I want to know at which pressure the lattice parameter a of Cd3Br4F2 (I4/mmm) reaches 7.9478 Å, within 0.0200 Å. I answer this with PET-OMat-S calculations in UPET. The available runs cover 0, 1.5, 3 and 4.5 GPa and nothing in between.

The first run, at 4.5 GPa, gives 7.7218 Å. With the value too low, I used what is known from physics: pressure usually shortens the lattice parameters. That pointed me to 3 GPa, and the run gave 7.8275 Å. By a linear estimate from the last two runs, the target lies near 1.3 GPa. I run the closest available setting, 1.5 GPa, and get 7.9575 Å. That is within the tolerance, so I ended the search here after three runs.